The question: at which uniaxial strain along x does the volume per atom of Ti (hcp) reach 18.19 Å³, within 0.05 Å³? Calculations with PBE in the unnamed code answer it. Runs are available only at -0.43, 0, +4.31 and +5.62 %.

The first run, at 0 %, gives 17.41 Å³. At this point the value is too low. A known fact helps here: stretching a crystal usually gives it more volume. It points the search toward +5.62 %. The value for +5.62 % is 18.39 Å³. By a linear estimate, the target lies at about +4.47 %. The nearest setting available is +4.31 %, which yields 18.16 Å³. This falls within the tolerance. No further runs are needed.